This part of the data set asks at which biaxial strain in the (0001) plane the density of ZrTiPb2O6 (R3m) reaches 7.841 g/cm³, within 0.010 g/cm³. The answer comes from calculations with MACE-MPA-0+D3(BJ) in MACE 0.3.16. Calculations exist at -1, -0.5, 0, +0.5 and +1 %. Settings in between were not run.

A first run is made at 0 %. It gives 7.864 g/cm³. The value so far is too high. Since stretching a crystal usually lowers its density, the next run uses +0.5 %, which gives 7.814 g/cm³. The search stops here without a setting that fits. The neighbouring settings 0 % and +0.5 % give results on both sides of 7.841 g/cm³, but both are outside the tolerance. The closer of the two is 0 %, with 7.864 g/cm³. A straight line between them suggests about +0.23 % as the point where the target would be met.